Goal: among 13 sheets that contain tungsten, one with a work function of 5.608 eV, within 0.060 eV. The work function is calculated per candidate with PBE in VASP 6.6.1.

Known values of the mean nearest-neighbour distance from earlier calculations are given for all candidates in the table below.

```
candidate,mean nearest-neighbour distance (Å)
WTeSe,2.611
TiW2SnSe4S4,2.487
Cu2WBr6,2.399
Ta4WS10,2.462
ZrNbWS6,2.468
W4Te7S,2.703
ZrWSe2S2,2.510
TaWSe4,2.584
HfWSe4,2.593
TiWSe2S2,2.462
Nb2WMoS8,2.439
HfWSe2S2,2.509
ReWMo2Se8,2.528
```

For sheets that contain tungsten, earlier results link a larger mean nearest-neighbour distance to a smaller work function in most cases. The choice of candidates follows this rule.

For ZrWSe2S2, the first candidate, the calculation gives 5.080 eV. Since the value is below the target, the next choice is Nb2WMoS8, whose mean nearest-neighbour distance is smaller at 2.439 Å. The result is 5.986 eV. Drawing a straight line through the last two results gives a mean nearest-neighbour distance of about 2.469 Å for the target. Next, then, is ZrNbWS6 (2.468 Å), with 5.971 eV. Since the value is above the target, the next choice is HfWSe2S2, whose mean nearest-neighbour distance is larger at 2.509 Å. The result is 5.026 eV. The last two results, joined by a straight line, point to a mean nearest-neighbour distance near 2.484 Å. Running TiW2SnSe4S4, whose mean nearest-neighbour distance of 2.487 Å is the nearest among those left, gives 5.592 eV. The result matches the target of 5.608 eV, so this is the crystal sought. The search ends after five runs.